This section finds the biaxial strain in the (110) plane at which ZnAg2SnS4 (I-42m) has a strain normal to the plane of 0.9 %, within 0.2 %. The runs use PBEsol in ABINIT 10.8.3. The calculations cover only the settings -1.5, -0.75, +0.75 and +1.5 %.

The search starts at +0.75 %. This gives -0.7 %.

So far the value is too low. It is known that a crystal that is stretched in a plane usually gets thinner across it. The search therefore moves to -1.5 %, which gives 1.6 %.

A straight line through the last two runs reaches the target at about -0.82 %. The nearest setting available is -0.75 %. It gives 0.8 %.

This is within the tolerance. The search ends here.